## A chosen density sought among crystals of two elements

Sought among 14 crystals of two elements: a density of 7.71 g/cm³, within 0.20 g/cm³. Candidates are calculated one at a time with rev-vdW-DF2 in VASP. The candidates with their known mean atomic mass:

| candidate | structure | mean atomic mass (u) |
|---|---|---|
| VO2 | P4_2/mnm | 28 |
| LaS | rock salt | 85 |
| TiTe3 | P2_1/m | 108 |
| SnS2 | CdI2 type | 61 |
| GeC | P3m1 | 42 |
| Ge6O | P-31m | 65 |
| FeTe | Cmme | 92 |
| Ga4P3 | R-3m | 53 |
| BeAl | WC type | 18 |
| GaP | Fmm2 | 50 |
| BAs | zinc blende | 43 |
| Hg2Pd | P4/mmm | 169 |
| PdS2 | CdI2 type | 57 |
| BSe | P-3m1 | 45 |

Previous results for crystals of two elements mostly pair a higher mean atomic mass with a higher density, and candidates are chosen accordingly.

For Hg2Pd, the first candidate, density is 12.47 g/cm³. The result is too high, which points to a lower mean atomic mass. The next candidate is therefore LaS, with a mean atomic mass of 85 u, and it gives 5.67 g/cm³. The last two results, joined linearly, point to a mean atomic mass of about 110 u. Of those left, TiTe3 is closest (108 u). Result 6.65 g/cm³. No match found. The wanted crystal should have a mean atomic mass from 108 u to 169 u, and none of the remaining candidates lies there. The nearest result was that of TiTe3, 6.65 g/cm³.